Finding the pressure at which KScHf2O6 (Amm2) reaches a given lattice parameter a

At which pressure does KScHf2O6 (Amm2) have a lattice parameter a of 8.03 Å, within 0.01 Å? The calculations below, done with r2SCAN in VASP, answer this. The available settings for runs are 0, 2.5, 5 and 10 GPa, and no others.

The first setting is 0 GPa. The result is 8.14 Å. The value so far is too high. Since pressure usually shortens the lattice parameters, the next run was 2.5 GPa, which gave 8.11 Å. The linear estimate from the last two runs is about 9.2 GPa. The closest setting available is 10 GPa, giving 8.03 Å. This meets the target of 8.03 Å within the tolerance, and the search stops after three runs.